# Matching a required effective hole mass within crystals of 5 elements

This memo covers a search through 14 crystals of 5 elements for an effective hole mass of 0.45 mₑ, with a tolerance of 0.10 mₑ. I run r2SCAN+D3(BJ) calculations in the unnamed plane-wave code on one candidate at a time.

The candidates and their band gaps, taken from earlier calculations, are listed below.

| candidate | structure | band gap (eV) |
|---|---|---|
| Na2Li2TaNb3O12 | R3 | 3.73 |
| PH2C8SF3 | P-1 | 1.59 |
| BaSrZn2S2O2 | Amm2 | 2.77 |
| H3C4S2NO | P-1 | 1.30 |
| AlGa2Tl3TeSe5 | Cm | 0.67 |
| Al3GaGeSb2Te | Cm | 1.02 |
| HgH4C3Br2N | P-1 | 2.79 |
| H2C9S2I2N2 | P-1 | 1.54 |
| Al3In3SbAs3P2 | P31m | 1.27 |
| ZrHfSiGeO8 | I-4 | 4.93 |
| Zn3Hg3Te2Se3S | P31m | 0.41 |
| Al2GaTl3TeSe5 | Cm | 1.00 |
| Al2Ga2GeSb2Te | C2 | 1.01 |
| Cu2Bi2SeSO2 | P4mm | 0.76 |

Earlier results for crystals of 5 elements show that those with a larger band gap mostly have a larger effective hole mass. I used this to guide the choice. I began with Zn3Hg3Te2Se3S. Its effective hole mass comes out as 0.14 mₑ. Below the target, so next comes Cu2Bi2SeSO2, whose band gap is larger at 0.76 eV. It gives 0.65 mₑ. A straight line through the last two points gives a target band gap of roughly 0.62 eV. Among those left, AlGa2Tl3TeSe5 is closest at 0.67 eV, and its result is 0.20 mₑ. I am closing this search without a match after three runs. To reach 0.45 mₑ, the results and the search rule put the required band gap between 0.67 eV and 0.76 eV, and I have no untried candidate in that interval. The nearest result came from Cu2Bi2SeSO2, with 0.65 mₑ.